Which of 17 crystals of four elements has a minimum direct gap of 3.608 eV, to within 0.100 eV? To answer this, the minimum direct gap is calculated for one candidate at a time, with GLLB-SC in GPAW 26.7.0. The calculations use structures that had previously been relaxed with PBE.

As a guide, the table below shows the mean atomic mass of each candidate, known beforehand.

```
candidate    structure  mean atomic mass (u)
MgTiCu2O4         C2/m                    33
Cs2InCuBr6      I4/mmm                    92
CdPbTeS            R3m                   120
Al3Ga3AsP5          P1                    43
Al2Ga2SbAs3         Cm                    67
Zn2Cd2SeS3          Pm                    66
BaTiH2S2          Pmm2                    42
Ge2Sn2Te3Se         Cm                   106
GeSn2Te2Se      P2_1/m                   107
ZnCdTeSe          P3m1                    96
Cd4PTe2Br         Pmm2                   102
ScAlGaN3          P3m1                    31
ZrTiSn2O6         Pmm2                    47
Ti3Pt3SiGe2       P3m1                   100
Sr2TiSnO6         I4/m                    44
Zn2Hg2SeS3          Pm                    88
AlGaInP3          Imm2                    51
```

The choice is guided by earlier results for crystals of four elements, in which those with a higher mean atomic mass mostly have a smaller minimum direct gap.

1. We start with GeSn2Te2Se. Its minimum direct gap is 0.528 eV.
2. That is too low, so the next candidate is a crystal with a lower mean atomic mass: ScAlGaN3, whose mean atomic mass is 31 u. It gives 3.659 eV.

This is the crystal that was sought, so the search stops after two runs.